The question is which share of Mg replaced by Ti brings the Young's modulus of MgB2 (P6/mmm) to 416.05 GPa within 10.00 GPa. I calculate this with PET-OMAD-S in UPET. My calculations cover 0, 25, 50, 75 and 100 % and nothing else.

The first run, at 0 %, gives 288.72 GPa. The first run uses the setting at one end of the range and gives a value that is too low. Only settings on one side remain, so 50 % comes next. It gives 409.81 GPa. The run at 50 % gives 409.81 GPa and meets the target of 416.05 GPa, after two runs in all.